Search among crystals of three elements for a given effective electron mass

For 13 crystals of three elements, the aim is to find one with an effective electron mass of 0.279 mₑ (tolerance 0.020 mₑ). The effective electron mass was obtained one candidate at a time, using PBEsol in Quantum ESPRESSO. Geometries were taken from a previous relaxation with LDA.

For each candidate, band gap is already known from earlier calculations and is listed here:

| candidate | structure | band gap (eV) |
|---|---|---|
| AlAgO2 | R-3m | 1.0 |
| ScInN2 | R-3m | 1.8 |
| Mg3ZnS4 | P3m1 | 2.7 |
| BaTiO3 | R3m | 2.2 |
| BaZrO3 | cubic perovskite | 3.2 |
| Tl2TeCl6 | Fm-3m | 2.2 |
| Ga4InN5 | R3m | 0.7 |
| Al2SbAs | R3m | 0.6 |
| Zr3HfO8 | C222 | 4.0 |
| Mg3ZnO4 | P3m1 | 2.2 |
| Mg3ZnSe4 | P3m1 | 2.0 |
| LiAlO2 | R-3m | 6.7 |
| ScIn5N6 | P31m | 0.7 |

The choice was guided by a trend seen in earlier results for crystals of three elements: a larger band gap mostly comes with a larger effective electron mass.

Starting with Mg3ZnSe4, a value of 0.158 mₑ is found. The value is too low. A candidate with a larger band gap, Mg3ZnS4 at 2.7 eV, was calculated next and yields 0.229 mₑ. The linear estimate based on the last two points gives a band gap of about 3.2 eV. Among the candidates not yet calculated, BaZrO3 is closest at 3.2 eV. It gives 0.471 mₑ. No crystal meeting the criterion was identified in three runs. The required band gap is estimated to lie between 2.7 eV and 3.2 eV, judging from the results obtained and the rule followed in the search. None of the candidates not yet computed has a value in that range. The best result was recorded for Mg3ZnS4: 0.229 mₑ.